### Finding the biaxial strain in its plane at which ZrHfSe4 (single layer) reaches a chosen mean nearest-neighbour distance

For ZrHfSe4 (single layer), we look for the biaxial strain in its plane at which the mean nearest-neighbour distance comes to 2.692 Å, allowing a deviation of 0.001 Å. Each run uses PBE in VASP. Calculations are available only at the following settings: 0, +1, +2 and +3 %.

The first run, at 0 %, gives 2.688 Å. So far the result is too low. We know that stretching a crystal usually moves its atoms apart. Following that, the next run uses +2 % and yields 2.703 Å. From a linear estimate based on the last two results, the target lies near +0.5 %. At +1 %, the closest setting, the result is 2.695 Å. Here the search ends without success. The results for 0 % and +1 %, two neighbouring settings, bracket the target of 2.692 Å, and neither is close enough. We report +1 % as the closest, with 2.695 Å. A straight line between the two would reach the target at about +0.6 %.

Gathered in one place, the runs of this exercise are listed below in the sequence in which they were made.

```
strain (%)  mean nearest-neighbour distance (Å)
0                                         2.688
2                                         2.703
1                                         2.695
```